The question addressed here is which of 10 crystals that contain manganese has a mean nearest-neighbour distance of 2.010 Å, within 0.020 Å. The mean nearest-neighbour distance is calculated for one candidate at a time with PBEsol in VASP 6.6.1. For all candidates, the mean atomic mass is available beforehand and appears in the table that follows.

```
candidate    structure  mean atomic mass (u)
MnFeCo2Ni         Fmm2                 57.47
MnFeNi3Pd3        Amm2                 75.77
TaMn2AlO6        Fm-3m                 41.38
MnFe2Ni2Pd3       Amm2                 75.41
KMnCuS2          I-4m2                 44.34
Mn3InC           Pm-3m                 58.33
MnFePd            P3m1                 72.40
Hf2MnCo           I4mm                117.71
Mn2Fe2Ni3Pt       Amm2                 74.09
Mn3Co2Ni          Cmmm                 56.90
```

The choice of candidates rests on earlier findings for crystals that contain manganese, according to which their mean atomic masses and mean nearest-neighbour distances mostly increase together.

For Mn3Co2Ni, the first candidate, the mean nearest-neighbour distance is found to be 2.444 Å.

Since the value exceeds the target, the search turns to a crystal with a lower mean atomic mass, namely TaMn2AlO6 (41.38 u). The result is 2.020 Å.

Accordingly, this is the crystal sought, and no further candidates need to be examined.